Using r2SCAN in the unnamed code, we went through 9 crystals that contain tellurium one candidate at a time, looking for one with a refractive index of 2.753, within 0.020.

For reference, the table below lists the band gap of each candidate, taken from earlier calculations.

| candidate | band gap (eV) |
|---|---|
| Zn3BeTe4 (P-43m) | 2.287 |
| Pb4TeSO10 (Cm) | 2.113 |
| ZnBeTe2 (P-4m2) | 2.068 |
| ZnTe (zinc blende) | 1.790 |
| MgTe (zinc blende) | 3.106 |
| BeTe (zinc blende) | 2.375 |
| ZnTe (wurtzite) | 1.827 |
| ZnBe3Te4 (P-43m) | 2.258 |
| ZnBeTeSe (Pmm2) | 1.931 |

Among crystals that contain tellurium, a larger band gap has mostly gone together with a lower refractive index in earlier results. This trend guides which candidate we try next.

The search starts with BeTe, which gives 2.623. Since the value is too low, the next candidate should have a smaller band gap. We chose Pb4TeSO10, with 2.113 eV, and found 2.032. The result for Pb4TeSO10 moved away from the target, against the rule of thumb, so the band gap is not all that matters here. We continue the search. To bring the result up, we pick a crystal with a smaller band gap, namely ZnTe (zinc blende) (1.790 eV), and obtain 2.802. The last two results, joined by a straight line, suggest a band gap of about 1.811 eV. Among the remaining crystals, ZnTe (wurtzite) with 1.827 eV is closest. Its result is 2.765. The result falls within the tolerance, so this is the crystal the search was after.